**Finding the strain along a shortest lattice vector under uniaxial stress that gives Sb4Te3Se3 (single layer) a target minimum direct gap**

For Sb4Te3Se3 (single layer), we search for the strain along a shortest lattice vector under uniaxial stress that gives a minimum direct gap of 0.83 eV within 0.01 eV, using PBE in CP2K. The data set contains runs at 0, +0.75, +1.5 and +2.25 % only.

The first run, at 0 %, gives 0.94 eV. A value that is too high at the outermost setting leaves only one direction open. The search therefore tries +0.75 % next and obtains 0.90 eV. Drawing a straight line through the last two results, we expect the target at about +2.06 %. The run at +2.25 %, the nearest option, yields 0.83 eV. The target, 0.83 eV, is reached within the tolerance, and the search stops.